# Search for a target density among crystals that contain sulfur

For 11 crystals that contain sulfur, the question is which one reaches a density of 4.05 g/cm³ within 0.07 g/cm³. One candidate after another is calculated with optPBE-vdW, using VASP. Listed below is the mean atomic mass of each candidate, known before the search.

```
candidate,mean atomic mass (u)
CuCSN (P6_3mc),30.41
Sn2TeS3 (R-3m),76.87
CuInS2 (I-42d),60.62
CrCo2S4 (P-42m),42.59
SnS2 (CdI2 type),60.94
Zn3Be2Se4S (I-4m2),56.21
In2Cu2Te3S (C2),96.45
NbS2 (CdI2 type),52.34
AlWS4 (Cmmm),56.51
SiTeS (Ima2),62.58
In4Cu4Se5S3 (Imm2),75.28
```

For crystals that contain sulfur, earlier results indicate that the density is mostly higher where the mean atomic mass is higher. This trend guides the choice. The first candidate is CuCSN, with a calculated density of 2.85 g/cm³. Since the result falls short of the target, the next candidate is AlWS4, with a higher mean atomic mass of 56.51 u. Its result is 4.82 g/cm³. A straight line through the last two results places the target at a mean atomic mass of about 46.31 u. Of the remaining candidates, CrCo2S4 comes closest (42.59 u), and it gives 3.62 g/cm³. A linear estimate puts the target at a mean atomic mass of about 47.58 u. Of the remaining crystals, NbS2 is nearest, at 52.34 u, and it yields 4.31 g/cm³. The search ended without a match. Based on the results gathered and the rule that guided the search, the wanted crystal was expected to have a mean atomic mass between 42.59 u and 52.34 u, yet none of the untried candidates fell within that range. The closest result was that of NbS2, at 4.31 g/cm³.